# Finding a target effective electron mass among crystals that contain aluminium

This memo tracks a search through 8 crystals that contain aluminium for an effective electron mass of 0.24 mₑ, within 0.01 mₑ. Each candidate is run separately with PBEsol in Quantum ESPRESSO. For each candidate, the band gap from earlier calculations is listed below.

```
candidate    structure  band gap (eV)
Sc2AlIn3N6          Cm          1.227
AlP           wurtzite          1.817
AlGa5In2N8          Cm          1.145
Al2GaIn2As5         Cm          0.526
ScAl2InN4         R-3m          1.479
BaAl2B2O7          R32          4.716
Al2Ga9InN12         Cm          1.964
Al4GaBN6            Cm          3.829
```

For crystals that contain aluminium, earlier results point to a trend: the band gap and the effective electron mass mostly rise together. So a larger band gap suggests a larger effective electron mass, and we pick accordingly.

Starting with ScAl2InN4, we get an effective electron mass of 0.48 mₑ. Above target, so on to Al2GaIn2As5, where the band gap is smaller (0.526 eV). It gives 0.04 mₑ. A linear estimate from the last two points lands at about 0.959 eV for band gap. The closest remaining candidate is AlGa5In2N8 (1.145 eV), which gives 0.14 mₑ. The result is below target, so a larger band gap is called for. Sc2AlIn3N6 has 1.227 eV and comes out at 0.19 mₑ. Summary of where the search ended: after four runs, the results and the guiding rule point to a band gap between 1.227 eV and 1.479 eV. None of the candidates we have not yet tried sits in that window. For reference, the nearest value we found was 0.19 mₑ, for Sc2AlIn3N6.